# Searching crystals of space group P-3m1 that contain oxygen for a crystal with a target electronic permittivity

I wanted to find which of 10 crystals of space group P-3m1 that contain oxygen has an electronic permittivity of 4.5, within 0.1, calculating the electronic permittivity for one candidate at a time with PBEsol in the unnamed code.

From earlier calculations I already have the band gap for every candidate, as shown in the following table.

```
candidate	band gap (eV)
K3NaSe2O8	3.8
Ba3HfSn2O9	2.7
K3NaTe2O8	2.6
Ba3ZrSn2O9	2.8
Ca2ZnO3	3.1
Ba2SrCaNb2O9	3.0
Ba3TiSn2O9	2.7
Ba3HfTi2O9	2.2
As2O3	0.8
Ba3Zr2HfO9	3.3
```

Among crystals of space group P-3m1 that contain oxygen, earlier results indicate that a larger band gap usually comes with a lower electronic permittivity. This tells me which candidate to try.

Starting candidate: Ba3TiSn2O9, result 5.2. To bring the value down, I picked Ba2SrCaNb2O9, with a larger band gap (3.0 eV), and got 4.5. That matches the target of 4.5 within the tolerance, so this is the crystal I was after.